Among 15 crystals of space group P3m1, we look for an elastic constant C44 of 10.53 GPa, within 2.00 GPa. Calculations with PET-OMAD-S in UPET handle one candidate at a time. Previous work has computed the mean nearest-neighbour distance for each candidate. The table collects these values.

| candidate | mean nearest-neighbour distance (Å) |
|---|---|
| CaAl2SiPb | 2.68 |
| Ga2In4As3P3 | 2.48 |
| Cu2AgRu | 2.57 |
| Cd2HgSeS2 | 2.55 |
| B3SbAsP | 2.04 |
| Mg2BeAsP | 2.48 |
| ScAl2N3 | 1.92 |
| Ta2WSi3C6 | 1.95 |
| LuCuS2 | 2.36 |
| InCuAu2Sb | 2.70 |
| Al2GaSb2As | 2.55 |
| TiTa2MoC2 | 2.14 |
| Si3Ge2SnC2 | 2.08 |
| GaInAs2 | 2.50 |
| Li2Ga2InAs | 2.70 |

The choice of candidates draws on a trend seen in crystals of space group P3m1. There, a larger mean nearest-neighbour distance mostly goes with a lower elastic constant C44.

The first calculation is for Mg2BeAsP. It yields 27.78 GPa.

That is too high, so the next candidate should have a larger mean nearest-neighbour distance. The choice is InCuAu2Sb, whose mean nearest-neighbour distance is 2.70 Å. It gives 10.08 GPa.

That makes this crystal the answer. It took two runs to find it.